Search for a specific mean nearest-neighbour distance among crystals that contain boron

Which of the 10 crystals that contain boron has a mean nearest-neighbour distance within 0.0200 Å of 2.1202 Å? I calculated the candidates in turn with PBE, using the unnamed code.

For guidance, the table gives the known mean atomic mass of every candidate.

```json
[
  {"candidate": "Mn6Zn2BN", "structure": "P4/mmm", "mean atomic mass (u)": 48.5},
  {"candidate": "B2Te5", "structure": "I4/m", "mean atomic mass (u)": 94.2},
  {"candidate": "Y2ScBN4", "structure": "I4/mmm", "mean atomic mass (u)": 36.2},
  {"candidate": "Sc3PbB", "structure": "Pm-3m", "mean atomic mass (u)": 70.6},
  {"candidate": "LuNi2B2C", "structure": "I4/mmm", "mean atomic mass (u)": 54.3},
  {"candidate": "BAs", "structure": "zinc blende", "mean atomic mass (u)": 42.9},
  {"candidate": "ReB2", "structure": "P6_3/mmc", "mean atomic mass (u)": 69.3},
  {"candidate": "VB2", "structure": "P6/mmm", "mean atomic mass (u)": 24.2},
  {"candidate": "Sc3BN4", "structure": "R-3m", "mean atomic mass (u)": 25.2},
  {"candidate": "B6SbP2N3", "structure": "P31m", "mean atomic mass (u)": 24.2}
]
```

Earlier results for crystals that contain boron show that those with a higher mean atomic mass mostly also have a larger mean nearest-neighbour distance, and this is used to guide the choice of candidates.

The calculation for Sc3PbB, the first candidate, gives 2.5358 Å.

That is too high, so the next candidate should have a lower mean atomic mass: Sc3BN4, at 25.2 u. It gave 2.1309 Å.

This crystal is accordingly the one that was being looked for, and no further candidates need to be examined.